This section searches 11 crystals that contain tantalum for one with a density of states near the Fermi level of 0.613 states/eV per atom within 0.030 states/eV per atom. Each candidate's density of states near the Fermi level is calculated in turn with vdW-DF-cx, using Quantum ESPRESSO 7.5. Each structure had already been relaxed with r2SCAN, and these calculations were performed on the resulting geometries.

The search is guided by the mean atomic mass, which is already known for all candidates:

| candidate | structure | mean atomic mass (u) |
|---|---|---|
| TaWMoAs3 | R3 | 114.3 |
| TaWMoN3 | R3 | 83.8 |
| Ta2Mo2CN3 | P3m1 | 76.0 |
| TaVN2 | Pmm2 | 65.0 |
| TiTaAl6 | P4/mmm | 48.8 |
| TaAl6Cu | P4/mmm | 50.8 |
| ScTa5 | P-62m | 158.3 |
| ZrTaCu2 | P-6m2 | 99.8 |
| HfTaCu2 | P-6m2 | 121.6 |
| TiTaCu2 | P-6m2 | 89.0 |
| TaWMoP3 | R3 | 92.3 |

In earlier work on crystals that contain tantalum, those with a higher mean atomic mass were mostly found to have a higher density of states near the Fermi level. Candidates are picked with this in mind. Ta2Mo2CN3 is taken first, and its density of states near the Fermi level is 0.323 states/eV per atom. This is too low, so a crystal with a higher mean atomic mass comes next: TaWMoAs3, whose mean atomic mass is 114.3 u. It gives 0.586 states/eV per atom. This crystal is therefore the one being looked for.